This search looks for the thickness of a hydrogen-capped film with (111) faces that gives Si (diamond) a band gap of 1.341 eV, within 0.030 eV. All runs use rSCAN in GPAW 26.7.0. The choice is limited to 6.3, 9.4, 12.6 and 15.7 Å. Runs at other settings are not possible.

The search starts at 15.7 Å, which gives 1.094 eV.

Run one was at an extreme setting. The value was below the target. Only one direction is left to search. 9.4 Å was tried next. Result: 1.332 eV.

This is close enough. The search is complete after two runs.